## Looking through crystals that contain platinum for the shear modulus we are after

Take 13 crystals that contain platinum. We look for a shear modulus of 15 GPa, with a tolerance of 2 GPa. We calculate one crystal after another with PBE in VASP. We start from what earlier calculations give us. That is the volume per atom of every candidate, listed below.

```
candidate       structure  volume per atom (Å³)
PdPt               P4/mmm                 15.39
PtBi2              I4/mmm                 25.72
CsKPtBr3Cl3           R3m                 33.13
Li2GaPt             F-43m                 13.95
MnPtSi       half-Heusler                 16.33
PtW3           Cu3Au type                 15.87
LaPt2Sn            P4/mmm                 21.88
Ti3PtS8              R-3m                 19.86
Ti3NiPt2Ge3         I-4m2                 17.02
NiPtRh2Pb8           P422                 23.13
AlAgPtIr             P4mm                 15.47
Ni2PtTeO6              R3                 11.55
CdPt3          Cu3Au type                 16.50
```

Earlier results for crystals that contain platinum show a trend. Those with a larger volume per atom mostly have a lower shear modulus. We use this to guide the choice. First up is LaPt2Sn, which gives 22 GPa. Above target. We go to NiPtRh2Pb8, with its larger volume per atom of 23.13 Å³, and get 25 GPa. That is a step back. NiPtRh2Pb8 moved away from the target, against the trend. So the volume per atom alone does not decide it. Since the result is above the target, I picked PtBi2, whose volume per atom is larger, at 25.72 Å³. It came out at 14 GPa. That result falls inside the tolerance. The search ends here with this crystal, after three runs.